### Worked example: searching films with (10-10) faces for a given surface energy

Suppose a surface energy of 2.03 J/m² is required, within 0.07 J/m². Which of 12 films with (10-10) faces provides it? We calculate candidates one at a time, using UPET 0.3.1 with PET-OMAD-S. Earlier calculations give the following values of mean nearest-neighbour distance for the candidates.

| candidate | crystal structure | film | mean nearest-neighbour distance (Å) |
|---|---|---|---|
| CaHgSb(10-10) | P-62m | 13.8 Å | 3.010 |
| MgTe(10-10) | wurtzite | 8.0 Å | 2.720 |
| K(10-10) | P6_3/mmc | 16.3 Å | 4.619 |
| ScCuSi(10-10) | P-62m | 5.5 Å | 2.519 |
| Na3Bi(10-10) | P6_3/mmc | 9.4 Å | 3.024 |
| Ru(10-10) | hcp | 11.7 Å | 2.606 |
| Pt2Si(10-10) | P-62m | 22.5 Å | 2.405 |
| CdTe(10-10) | wurtzite | 4.0 Å | 2.750 |
| AlSb(10-10) | wurtzite | 11.3 Å | 2.633 |
| ZnS(10-10) | wurtzite | 6.6 Å | 2.243 |
| WN(10-10) | wurtzite | 5.1 Å | 1.927 |
| TiSiC2(10-10) | P6_3mc | 14.0 Å | 1.908 |

For films with (10-10) faces, a larger mean nearest-neighbour distance mostly goes with a lower surface energy, as earlier results show. We use this to choose.

1. The first candidate is ZnS(10-10), whose surface energy comes out as 0.45 J/m².
2. As the value falls short of the target, the next candidate should have a smaller mean nearest-neighbour distance. This is TiSiC2(10-10), at 1.908 Å, which gives 1.98 J/m².

That result matches the target of 2.03 J/m², and the search stops after two runs.